Which of 13 crystals that contain phosphorus has a formation energy of −2.2009 eV/atom, within 0.0200 eV/atom? To find out, I calculated the formation energy of the candidates one at a time with PBE in CP2K 2026.2. As a starting point, here are the volumes per atom of the candidates from earlier calculations.

| candidate | volume per atom (Å³) |
|---|---|
| SrSnP (P-6m2) | 28.9 |
| Al2PCl (R-3m) | 19.8 |
| In3AsP2 (P3m1) | 27.7 |
| TaNb3As2P2 (Cm) | 16.9 |
| PdP2 (C2/c) | 17.2 |
| HgSiPN (P3m1) | 17.8 |
| AlGaPN (Pc) | 15.8 |
| Na2InAgP2 (P-4m2) | 22.1 |
| VPO4 (Cmcm) | 11.1 |
| Al2SbP (P3m1) | 25.3 |
| In4As3P (Amm2) | 29.1 |
| ScPS4 (I-4) | 25.0 |
| GaIn3AsP3 (Amm2) | 26.0 |

Earlier results for crystals that contain phosphorus show that those with a larger volume per atom mostly have a higher formation energy. I used this to guide the choice of candidates.

The search began with SrSnP, which gave −0.4639 eV/atom. To bring the value down, the next crystal needed a smaller volume per atom. I took VPO4, with 11.1 Å³, and the result was −2.2005 eV/atom. This crystal is therefore the one sought, found after two runs.